A Debye temperature of 350 K, within 20 K, is the target. The 11 candidates are crystals of three elements, and each is calculated individually with r2SCAN in the unnamed plane-wave code.

The candidates are listed below together with their mean nearest-neighbour distance. Each value is taken from earlier calculations.

```
candidate         structure  mean nearest-neighbour distance (Å)
TaIrO4                 Cmmm                                 2.00
Nb2W2C3              I4/mmm                                 2.14
Rb2SnCl6              Fm-3m                                 2.70
Cu2BrCl               P-4m2                                 2.35
MgCo2O4                Pmmn                                 1.91
NiPtW2                 Pmmm                                 2.61
HfSF2                P4/mmm                                 2.15
RbSnI3     cubic perovskite                                 3.36
Ti2AsC                 R-3m                                 2.29
AlGa2N3               I-4m2                                 1.92
Ti6AlNi                Pm-3                                 2.51
```

Among crystals of three elements, a larger mean nearest-neighbour distance mostly goes with a lower Debye temperature, as earlier results show. The search uses this to choose the next candidate. The first candidate, Rb2SnCl6, gives 169 K. Since the result is too low, Ti2AsC is chosen next for its smaller mean nearest-neighbour distance of 2.29 Å. It yields 549 K. Line through the last two results: mean nearest-neighbour distance ≈ 2.50 Å. Nearest candidate left is Ti6AlNi at 2.51 Å. It gives 353 K. This crystal is therefore the one that was sought.